## Finding a crystal with a chosen formation energy among crystals of space group Amm2

The question is which of 11 crystals of space group Amm2 has a formation energy of -0.372 eV/atom, to within 0.080 eV/atom. To answer it, we calculate the formation energy candidate by candidate, using PBEsol in the unnamed plane-wave code. Earlier calculations give us the mean nearest-neighbour distance of every candidate, listed here:

| candidate | mean nearest-neighbour distance (Å) |
|---|---|
| MnFe6Co | 2.409 |
| IrWO5 | 1.886 |
| In3Ni5AgAu7 | 2.639 |
| ZrGePb2O6 | 1.986 |
| ZrTi2TaSi8 | 2.510 |
| La2InSi | 2.960 |
| Nb6PbO16 | 1.965 |
| Mg14GaMo | 2.991 |
| Ti3Al8W | 2.687 |
| Li12Mn4SO11 | 1.891 |
| Ag5PS4Cl2 | 2.321 |

We can use a trend seen in earlier results for crystals of space group Amm2. Those with a larger mean nearest-neighbour distance mostly have a higher formation energy, which tells us where to look. We begin with IrWO5, and the result is -1.443 eV/atom. The value is below the target. We move to a larger mean nearest-neighbour distance and pick Ag5PS4Cl2, with 2.321 Å, which gives -0.299 eV/atom. We have found our crystal, so the search is finished.